We search 12 crystals of space group P6_3/mmc for a maximum zone-centre phonon frequency without LO shift of 660.31 cm⁻¹, within 20.00 cm⁻¹, calculating one candidate at a time with PET-OMat-S in UPET.

For each candidate, the mean atomic mass is already known. Here it is:

```
candidate  mean atomic mass (u)
BaMoS3                     65.9
Zr2TaC                     93.9
LaGaAu                    135.2
LuIn3C3                    79.4
Na2MgSn                    47.2
LiYTa                      92.3
V2AlN                      35.7
BaTiO3                     46.6
Ti2TaAlC2                  54.6
Nb2SnC                     79.1
Au2B3                      85.3
SrAuAs                    119.8
```

Among crystals of space group P6_3/mmc, a higher mean atomic mass mostly goes with a lower maximum zone-centre phonon frequency without LO shift, judging by earlier results. That guides our choice here.

We start with LaGaAu, and its maximum zone-centre phonon frequency without LO shift comes out at 162.90 cm⁻¹.

That lands too low. We choose Ti2TaAlC2, which has a lower mean atomic mass of 54.6 u, and get 650.70 cm⁻¹.

The calculation for Ti2TaAlC2 gives 650.70 cm⁻¹, and that meets the target.